The longitudinal speed of sound of CsBaI3 (Pnma) as a function of share of Cs replaced by Rb

Calculations with PET-MAD-S 1.6, run in UPET 0.3.1, are used to locate the share of Cs replaced by Rb at which the longitudinal speed of sound of CsBaI3 (Pnma) comes to 2.10 km/s, with a tolerance of 0.01 km/s. Calculations are available at 25, 50, 75 and 100 % and at no other settings.

Starting at 50 % gives a value of 2.17 km/s. With only one value, and that one above the target, the direction of the next step is not yet known. A run at 25 % is therefore added, giving 2.09 km/s.

With this result inside the tolerance, the search stops here, having taken two runs. By interpolation between the runs, a value of exactly 2.10 km/s lies at about 28.1 %.